AlInP2 (R3m): finding the thickness of a film with (11-20) faces that gives a chosen band gap

The question is which thickness of a film with (11-20) faces gives AlInP2 (R3m) a band gap of 1.343 eV, to within 0.030 eV. I answered it with PBE calculations in the unnamed code. Runs are only available at 4, 8.1, 12.1 and 16.2 Å.

Starting at 4 Å: 2.092 eV. The value from the first run, at the edge of the available settings, is too high. That leaves one direction only, and 8.1 Å gives 1.521 eV. Correct direction, too small a step. Next run at 16.2 Å: 1.261 eV. 8.1 Å and 16.2 Å bracket the target, so 12.1 Å is next. It gives 1.336 eV. This is within the tolerance, and the search is done.